Which of 10 crystals that contain aluminium has an elastic constant C33 of 260.06 GPa, within 5.00 GPa? We calculate the elastic constant C33 one candidate at a time with MACE-MPA-0 in MACE. The formation energy of each candidate is known from earlier calculations, as listed below.

```
candidate,structure,formation energy (eV/atom)
AlGaS3,R-3c,-0.69
AlN,wurtzite,-1.46
AlInSbN,P3m1,-0.07
Hf3Ta2Al3,P6_3/mcm,-0.32
Al4Ga4AsP3N4,R3m,-0.42
Al10CoMo,R-3,-0.17
Al4Pt,I4/m,-0.36
ScHf4AlN2,P-6m2,-1.02
Ti2AlN3,P6_3mc,-1.39
La2MnAl8,P4/mmm,-0.28
```

Earlier results show that crystals that contain aluminium with a higher formation energy mostly have a lower elastic constant C33. The selection follows this trend.

ScHf4AlN2 is tried first, with an elastic constant C33 of 232.35 GPa.

Since the value lies below the target, we turn to Ti2AlN3, whose formation energy is lower at −1.39 eV/atom. It gives 235.02 GPa.

The value is too low. AlN, with a lower formation energy (−1.46 eV/atom), gives 262.65 GPa.

The search stops here: this is the crystal sought.